In search of the right biaxial strain in the (110) plane: the in-plane stress of LiNi2Sn (Heusler)

Using r2SCAN in the unnamed code, I looked for the biaxial strain in the (110) plane at which the in-plane stress of LiNi2Sn (Heusler) equals -4.994 GPa to within 0.400 GPa. Only the following settings could be computed: -2, -1, +1 and +2 %.

My first run, at +1 %, gives 2.065 GPa. So far the value was too high. It is well established that more stretching needs more tensile stress, so the next setting to try was -1 %, and it gave -2.248 GPa. The linear estimate from the last two runs is about -2.3 %. The nearest setting I can use is -2 %, which gives -4.752 GPa. This falls within the tolerance, and I stopped there.